The biaxial strain in the (001) plane required for a prescribed volume per atom in ScAs (rock salt)

At which biaxial strain in the (001) plane does ScAs (rock salt) attain a volume per atom of 21.495 Å³ within 0.080 Å³? I address this question with MACE-MPA-0 in MACE. Calculations were feasible at -2.4, -1.2, 0, +1.2 and +2.4 % and at no other setting.

I begin at 0 %, where I find 20.697 Å³. At this point my result was too low. It is known that stretching a crystal usually gives it more volume, so the next setting I chose was +1.2 %, and it yielded 21.107 Å³. A straight line through the last two runs reaches the target at about +2.3 %. The nearest available setting is +2.4 %, which gives 21.519 Å³. The result agrees with 21.495 Å³ within the tolerance, which concluded the search. In total I made three runs.